### Adjusting the biaxial strain in the (001) plane to reach a set in-plane stress in FeNi (P4/mmm)

We sought the biaxial strain in the (001) plane at which the in-plane stress of FeNi (P4/mmm) reaches -2.92 GPa to within 0.30 GPa, using r2SCAN calculations in VASP. Runs are available at -1, -0.5, +0.5 and +1 % and at no other settings.

The first run was performed at +0.5 % and gave 1.36 GPa. It is known that more stretching needs more tensile stress. With the current value too high, the search moved to -0.5 %, where the result was -1.52 GPa. A straight line through the last two points reaches the target at about -0.99 %. The nearest available setting is -1 %, which gave -3.11 GPa. With this value inside the tolerance, the search was concluded.